Nb4Zn3Al6Si3 (Pmm2) and biaxial strain in the (010) plane: a step-by-step search for a wanted volume per atom

Suppose we want the volume per atom of Nb4Zn3Al6Si3 (Pmm2) to be 15.288 Å³, within 0.020 Å³. At which biaxial strain in the (010) plane does this happen? We find out through calculations with MACE-MPA-0, run in MACE. Only -1, 0, +1 and +2 % are available as settings for the runs, and any answer must be chosen from among them.

A first run at 0 % gives us 14.957 Å³.
Since the result so far is too low and since stretching a crystal usually gives it more volume, the sensible next step is +2 %. Running it gives 15.292 Å³.
That result is close enough to the target, 15.288 Å³, and the search ends after two runs.
By interpolating between our results, we find that exactly 15.288 Å³ corresponds to about +1.98 %.